Searching crystals that contain tin for a given formation energy

Here 13 crystals that contain tin are searched for a formation energy of −1.74 eV/atom, within 0.10 eV/atom. LAK runs in VASP 6.6.1 take them one after another.

The mean nearest-neighbour distance of every candidate is known from earlier calculations and listed below.

\begin{tabular}{lrr}
\hline
candidate & structure & mean nearest-neighbour distance (Å) \\
\hline
Sn2O3 & P2\_1/c & 2.0881 \\
MgSnB2O6 & R-3 & 1.5237 \\
TaSn2BiO6 & R-3 & 2.1134 \\
SiGe2Sn3 & Cm & 2.5837 \\
GeSn2C & P-4m2 & 2.4259 \\
Pt3Sn & Cu3Au type & 2.8842 \\
HfSiGeSnO8 & Imm2 & 1.8612 \\
InAu6Sn & P4/mmm & 3.0518 \\
SnPbO3 & cubic perovskite & 2.2188 \\
SiGeSn2 & P3m1 & 2.6645 \\
Sc2ZnSnN4 & Pm & 2.0743 \\
RbSn4P3O12 & F-43c & 1.7289 \\
Si9Sn & I-4m2 & 2.3998 \\
\hline
\end{tabular}

Earlier results for crystals that contain tin show that a larger mean nearest-neighbour distance mostly goes with a higher formation energy. This guides the choice.

The first candidate is MgSnB2O6. Its formation energy comes out as −2.60 eV/atom.

Below target, so RbSn4P3O12 is chosen for its larger mean nearest-neighbour distance of 1.7289 Å. It yields −2.19 eV/atom.

The last two points suggest, on a straight line, a mean nearest-neighbour distance of about 1.9541 Å. With 1.8612 Å, HfSiGeSnO8 is the closest remaining choice, giving −2.55 eV/atom.

Against the tendency, HfSiGeSnO8 landed further from the target. Clearly mean nearest-neighbour distance alone does not decide. To bring the value up, the next candidate has a larger mean nearest-neighbour distance: TaSn2BiO6 (2.1134 Å). It returns −1.91 eV/atom.

A straight line through the last two results puts the target at a mean nearest-neighbour distance of about 2.1804 Å. Closest among those left is SnPbO3 (2.2188 Å), which gives −1.73 eV/atom.

Done in five runs: this crystal is the one that was looked for.